I sought the biaxial strain in the (001) plane at which the density of ZrW2 (cubic Laves) comes to 13.38 g/cm³ with a tolerance of 0.02 g/cm³, running EAM calculations in LAMMPS at several settings. Calculations are available only at the following settings: 0, +0.75, +1.5 and +2.25 %.

The first run, at 0 %, gives 13.72 g/cm³. The search has so far produced a value that is too high. As stretching a crystal usually lowers its density, the setting to try next is +0.75 %. Its result is 13.61 g/cm³.

On a linear estimate from the last two runs, the target lies at about +2.32 %. The next run was therefore at +2.25 %, which is as close as the settings allow, and it gives 13.39 g/cm³. The result falls within the tolerance, and three runs were enough to reach it.